Which of the crystals that contain bromine has the desired band gap?

The question is which of 11 crystals that contain bromine has a band gap of 3.52 eV, within 0.20 eV. The band gap was calculated for one candidate at a time, with PBE+D3(BJ) in VASP. Before these calculations, the structures were relaxed with a different method, PBEsol. The mean atomic mass is already known for all candidates:

```
candidate      structure  mean atomic mass (u)
CsMgBr3         P6_3/mmc                  79.4
La5Pb3Br        P6_3/mcm                 155.1
Cs2MgCdBr6         P-6m2                  88.2
Cs2Pb2Br3Cl3       P-4m2                 102.6
CsKBr2             P-3m1                  83.0
Rb3Ge3I6BrCl2         Cm                  92.4
Na6CdBr8           Fm-3m                  59.3
In3BrO4           P4/mmm                  61.0
Na3Li3CdBr8         C2/m                  56.1
Cu2IBr              P3m1                  83.5
Rb3Ge3I6Br2Cl         Cm                  95.4
```

Among crystals that contain bromine, a higher mean atomic mass has generally gone together with a smaller band gap in earlier results. The selection here is guided accordingly.

The first candidate is Cu2IBr, with a calculated band gap of 0.71 eV.

Too low, so Na3Li3CdBr8 was next, as its mean atomic mass of 56.1 u is lower. The result was 3.39 eV.

This crystal is therefore the one that was sought.